From 15 crystals that contain calcium, a crystal with an effective hole mass of 1.266 mₑ, within 0.040 mₑ, was sought. Each candidate was calculated individually with WC in FLEUR MaX-R8.1. Structural relaxation had been carried out beforehand with PBEsol, and those structures were used without change. The band gap of each candidate, known from earlier calculations, is listed below.

| candidate | band gap (eV) |
|---|---|
| CaMg2Sb2 (P-3m1) | 0.71 |
| Ca3BiCl3 (Pm-3m) | 1.65 |
| BaCa2S3 (P-3m1) | 1.88 |
| CaMgO2 (R-3m) | 4.34 |
| CaSe (rock salt) | 1.88 |
| CaPb3Se2S2 (R-3m) | 0.60 |
| CaBe2P2 (P-3m1) | 0.64 |
| CaPbSe2 (R-3m) | 1.26 |
| CaZnSe2 (P3m1) | 1.26 |
| CaTa2O6 (P-31m) | 4.20 |
| CaZn2As2 (P-3m1) | 0.42 |
| CaMg2Bi2 (P-3m1) | 0.52 |
| CaHfAl2O6 (Imm2) | 4.19 |
| Ca2PCl (R-3m) | 1.34 |
| Ca2AsBr (R-3m) | 1.31 |

Among crystals that contain calcium, earlier results showed that the effective hole mass was mostly larger where the band gap was larger, and candidates were chosen accordingly. The first candidate was BaCa2S3, for which the effective hole mass came out as 0.483 mₑ. The result was too low, so a crystal with a larger band gap was chosen next: CaHfAl2O6, with a band gap of 4.19 eV. It gave 1.249 mₑ. This value agreed with the target of 1.266 mₑ within the tolerance, and the crystal was taken as the one sought.